Using PBE in GPAW 26.7.0, we calculate the formation energy of 10 crystals that contain iron one by one until one comes within 0.0300 eV/atom of -0.1665 eV/atom. Here are the candidates with their known mean atomic mass:

```
candidate    structure  mean atomic mass (u)
Fe2Si5          P4/mmm                  36.0
FeH2SeO5          C2/c                  24.1
LaFeSi          I4_1md                  74.3
FeMoSbP             Pm                  76.1
FeRu2Sn        Heusler                  94.2
Cs2CdFeC6N6      Fm-3m                  36.9
FeSn            P6/mmm                  87.3
FeCo4             Immm                  58.3
HfInFe2Sb         I4mm                 105.4
MnIn2FeO6        P-6m2                  43.6
```

To choose among the candidates, we lean on earlier results for crystals that contain iron. In those, a higher mean atomic mass mostly came with a higher formation energy.

We start with FeSn, which gives -0.0066 eV/atom. The result is above the target, so we move to a lower mean atomic mass and try LaFeSi, at 74.3 u. It gives -0.3683 eV/atom. Drawing a straight line through the last two points, the target should be near a mean atomic mass of 81.6 u. We take FeMoSbP (76.1 u), the nearest one left, and get -0.1558 eV/atom. This is close enough to the target of -0.1665 eV/atom, so the search ends with this crystal after three runs.